The task is to pick out, from 11 point defects in crystals that contain nitrogen, a crystal whose defect formation energy is -1.937 eV within 0.200 eV. Each candidate is calculated in turn with PET-OMat-S, using UPET.

We already have the outward shift of the neighbours of each candidate from earlier calculations. I have listed them here:

```
candidate,crystal structure,defect,mean outward shift of neighbours (Å)
TaWMoN3,R3,"Ta-on-Mo antisite, cell of 24 atoms",0.00
Mg4ZrSi2SnN8,P1,"Sn-on-Si antisite (site 2 of 2), cell of 32 atoms",0.26
AlGa2AsN2,P3m1,"Al-on-Ga antisite (4-fold site), cell of 24 atoms",-0.04
Sc2AlN3,I4/mmm,"Sc vacancy, cell of 29 atoms",0.13
Sc2InN3,P-3m1,"N vacancy (site 4 of 4), cell of 35 atoms",0.00
B5P4N,Cm,"B vacancy (site 3 of 5), cell of 29 atoms",0.18
Ga3AlN4,P3m1,"N vacancy (site 2 of 4), +3% biaxial strain in the (0001) plane, cell of 31 atoms",-0.02
ZrTiN2,P-6m2,"Ti vacancy, cell of 35 atoms",0.13
ScAlInN3,P3m1,"N vacancy (next to 3 Al and 3 In), cell of 23 atoms",0.03
AlIn3N4,R3m,"Al-on-In antisite (site 3 of 3), cell of 32 atoms",-0.20
AlGa4InN6,P3m1,"Al-on-Ga antisite (site 1 of 4), cell of 36 atoms",-0.06
```

In earlier results for point defects in crystals that contain nitrogen, the ones with a larger outward shift of the neighbours were mostly also the ones with a higher defect formation energy, and that guided the order of the search. Starting with the N vacancy in ScAlInN3, the result was 2.204 eV. Too high, so the search moved to a smaller outward shift of the neighbours. The next candidate, the Al-on-Ga antisite in AlGa4InN6 with -0.06 Å, gave -1.828 eV. That matches the target of -1.937 eV within the tolerance, so this is the crystal I was looking for. It took two runs to find it.